We seek, among 10 films with (11-20) faces that contain antimony, one whose surface energy is 0.547 J/m² within 0.010 J/m², calculating the surface energy of one candidate at a time with LDA in GPAW.

For each candidate, the mean nearest-neighbour distance is already available from earlier calculations:

| candidate | crystal structure | film | mean nearest-neighbour distance (Å) |
|---|---|---|---|
| GaBSbAs(11-20) | R3m | 7.6 Å | 2.1698 |
| Al2SbAs(11-20) | R3m | 6.2 Å | 2.4815 |
| GaInSb2(11-20) | R3m | 8.9 Å | 2.6553 |
| GaInSbAs(11-20) | R3m | 6.4 Å | 2.5457 |
| In2SbAs(11-20) | R3m | 6.6 Å | 2.6482 |
| AlGaSbAs(11-20) | P3m1 | 6.2 Å | 2.4680 |
| B2SbAs(11-20) | R3m | 7.0 Å | 2.0643 |
| AlInSbN(11-20) | R3m | 5.8 Å | 2.0857 |
| Al2InSb3(11-20) | P3m1 | 8.8 Å | 2.6548 |
| AlIn2Sb3(11-20) | P3m1 | 4.5 Å | 2.6739 |

The choice is guided by earlier results for films with (11-20) faces that contain antimony, in which those with a larger mean nearest-neighbour distance mostly have a lower surface energy. The first candidate is AlInSbN(11-20). Its surface energy: 0.590 J/m². Too high. Next candidate, larger in mean nearest-neighbour distance: GaBSbAs(11-20) (2.1698 Å), with 0.886 J/m². With GaBSbAs(11-20), the result moved away from the target. The rule of thumb fails here, so mean nearest-neighbour distance is not the only factor. The search continues. Since the last result is too high, the next candidate has a larger mean nearest-neighbour distance: AlGaSbAs(11-20), at 2.4680 Å, giving 0.689 J/m². Since the last result is too high, the next candidate has a larger mean nearest-neighbour distance: GaInSbAs(11-20), at 2.5457 Å, giving 0.548 J/m². The result matches the target 0.547 J/m², so this is the crystal looked for. The search stops after four runs.